Finding a target mean nearest-neighbour distance in crystals of two elements

This search covers 11 crystals of two elements. The target is a mean nearest-neighbour distance of 2.83 Å, within 0.03 Å, and each candidate gets its own r2SCAN run in VASP.

We already have the mean atomic mass for each crystal, listed below.

```
candidate   structure  mean atomic mass (u)
W3Mo             Cmmm                 161.9
SrIn3      Cu3Au type                 108.0
CoSi        CsCl type                  43.5
TiSb        NiAs type                  84.8
GaFe3      Cu3Au type                  59.3
MgH2             Pbcn                   8.8
BaGa5          P6/mmm                  81.0
Ta2W3            Fmmm                 182.7
InO            I4/mmm                  65.4
TiAl        CsCl type                  37.4
Mn3Fe      Cu3Au type                  55.2
```

Earlier results show a trend for crystals of two elements. A higher mean atomic mass usually comes with a larger mean nearest-neighbour distance. We choose candidates with this in mind. The search begins with CoSi. The result is 2.39 Å. Below target. SrIn3 has a higher mean atomic mass, 108.0 u, and gives 3.42 Å. The linear estimate is a mean atomic mass of about 71.1 u. The closest remaining candidate is InO, at 65.4 u, which gives 2.20 Å. From the last two results, a straight line gives about 87.4 u for the mean atomic mass. We take TiSb (84.8 u) and get 2.81 Å. That is the crystal we were after. The search ends.